Finding the share of Ga replaced by In at which AlGa3Sb4 (Cm) reaches a target Young's modulus

To answer at which share of Ga replaced by In the Young's modulus of AlGa3Sb4 (Cm) reaches 64 GPa within 1 GPa, runs with PBE in the unnamed code are carried out. Only the settings 0, 33.3, 66.7 and 100 % were available for the runs.

With 100 % as the first setting, the result is 53 GPa. Because the opening run already used the outermost setting and came out too low, the search could move in one direction only. The next run used 66.7 %, with the result 58 GPa. From a straight line through the last two points, about 27 % should reach the target. Running at the nearest setting, 33.3 %, gives 64 GPa. With this value inside the tolerance, the search is complete after three runs.

For reference, every run discussed in this section is collected in the following table in chronological order.

```
share replaced (%)  Young's modulus (GPa)
100                                    53
66.7                                   58
33.3                                   64
```